The aim is to find which of 10 films with (11-20) faces has an electron affinity of 4.315 eV, within 0.100 eV. The electron affinity is calculated for one candidate at a time with revTPSS in VASP. Before these calculations, the structures had been relaxed with PBE. For each candidate, the band gap has been determined in earlier calculations:

| candidate | crystal structure | film | band gap (eV) |
|---|---|---|---|
| BaSrF4(11-20) | R-3m | 4.3 Å | 6.019 |
| Mg2SeS(11-20) | P3m1 | 10.4 Å | 3.307 |
| Al2AsP(11-20) | R3m | 9.9 Å | 0.894 |
| LiCoO2(11-20) | P6_3mc | 5.7 Å | 0.182 |
| AlN(11-20) | – | 8 Å, Al at the surface | 2.799 |
| Li4SeS(11-20) | R-3m | 10.4 Å | 3.378 |
| Si5Ge(11-20) | P3m1 | 7.8 Å, H-capped | 1.226 |
| CdPbTeSe(11-20) | R3m | 8.7 Å | 1.782 |
| YAlO3(11-20) | – | 11 Å, O at the surface | 4.169 |
| Si5Sn(11-20) | P3m1 | 8.0 Å, H-capped | 1.190 |

Among films with (11-20) faces, earlier calculations indicate that those with a larger band gap generally have a smaller electron affinity, and the selection was made on this basis. The search begins with Al2AsP(11-20), which gives 4.657 eV. Since the result is too high, Si5Ge(11-20) is chosen next for its larger band gap of 1.226 eV. Its calculated value is 3.566 eV. The value falls short of the target. The next candidate therefore has a smaller band gap: Si5Sn(11-20), at 1.190 eV, which gives 3.587 eV. The search ended without a result. On the evidence of the computed values and the rule that guided the selection, the sought crystal would have a band gap between 0.894 eV and 1.190 eV, but none of the remaining untried candidates falls within that range. The closest value obtained was that of Al2AsP(11-20), at 4.657 eV.